Which of 15 crystals that contain zirconium has a bulk modulus of 279.95 GPa, to within 7.00 GPa? Each candidate is calculated in turn with PET-OMat-S in UPET.

Previously calculated values of the volume per atom are as follows for each candidate.

```
candidate,structure,volume per atom (Å³)
ZrTa2N3,P-6m2,11.465
ZrGeN2,R-3m,13.219
ZrHfPd6,P4/mmm,16.196
Zr6GaTe2,P-62m,21.956
ZrNb7N8,P2/m,11.213
ErZrC4,Pmmm,10.431
ZrCrMo4N6,P3m1,10.187
ZrHf3Pt4Ge4,P-43m,19.684
YZr2Al3Ni3,Ima2,16.701
Zr3Ru2WSi3,Amm2,16.296
Zr4Fe3Mo5,C2/m,16.718
Zr2NCl,P-6m2,15.352
Zr2NbCN2,I4mm,12.043
ZrAgGe,I4/mmm,18.754
ZrCoNiSi2,I-4m2,13.648
```

Among crystals that contain zirconium, a larger volume per atom has mostly gone with a lower bulk modulus in earlier results. The search uses this to pick the next candidate.

The search starts with ZrHf3Pt4Ge4, which gives 144.95 GPa. Too low, so ZrTa2N3 is chosen next for its smaller volume per atom of 11.465 Å³. Its result is 275.03 GPa. This is the crystal being sought, so the search ends here.